# Which pressure gives the wanted density for GaB3N4 (Imm2)

To find the pressure that gives GaB3N4 (Imm2) a density of 3.295 g/cm³ (within 0.020 g/cm³), I ran VASP 6.6.1 with rev-vdW-DF2 at several settings. We can only run it at 0, 2, 4, 6 and 8 GPa.

I began with a run at 4 GPa. It came out at 3.427 g/cm³. So far the value is too high. Since pressure raises the density, the next setting should be 0 GPa. It gives 3.127 g/cm³. A linear estimate from the last two runs puts the target near 2.2 GPa. I used 2 GPa, the closest setting available. The result was 3.301 g/cm³. So 2 GPa does it, with 3.301 g/cm³. In total I needed three runs.